**Finding the pressure at which Mo2SiGe3 (Pm) reaches a target mean nearest-neighbour distance**

Calculations at the PW91 level in SIESTA were used to locate the pressure at which Mo2SiGe3 (Pm) attains a mean nearest-neighbour distance of 2.55 Å, to within 0.01 Å. Runs can be carried out only at 0, 5, 10 and 15 GPa, with no intermediate settings.

Starting at 0 GPa, we obtain 2.60 Å. So far the value is too high. It is known that pressure usually brings the atoms closer together, and the search therefore continues with 5 GPa, for which we obtain 2.57 Å. From a straight line through the last two points, the target should lie at roughly 8.3 GPa. The run at 10 GPa, the nearest setting available, yields 2.55 Å. With this result inside the tolerance, the search stops, having taken three runs in total.